Searching crystals that contain tin for a given effective electron mass

This section searches 9 crystals that contain tin for an effective electron mass of 0.196 mₑ, with a tolerance of 0.009 mₑ. We compute the effective electron mass of one candidate after another with LDA+U in SIESTA. All structures enter these calculations after a prior relaxation with r2SCAN. For each candidate, the band gap is already known from previous calculations. The table collects these values.

| candidate | structure | band gap (eV) |
|---|---|---|
| MgSn2O5 | Cmcm | 1.86 |
| Ge3SnO8 | C2/m | 1.02 |
| SnO2 | P6_3/mmc | 1.23 |
| BaSnO3 | I4/m | 1.43 |
| SnSiO4 | I-4 | 3.37 |
| HfSnO4 | Pnc2 | 2.84 |
| SnPbO3 | cubic perovskite | 0.93 |
| MgSnO3 | P4mm | 1.20 |
| Si2GeSnO8 | P-1 | 2.38 |

Earlier results for crystals that contain tin show that those with a larger band gap mostly have a larger effective electron mass. This guides the choice of candidates.

1. We begin with SnO2, which gives 0.228 mₑ.
2. This result is too high, so we turn to a crystal with a smaller band gap: Ge3SnO8, whose band gap is 1.02 eV. It gives 0.199 mₑ.

The crystal therefore satisfies the condition, and the search stops here.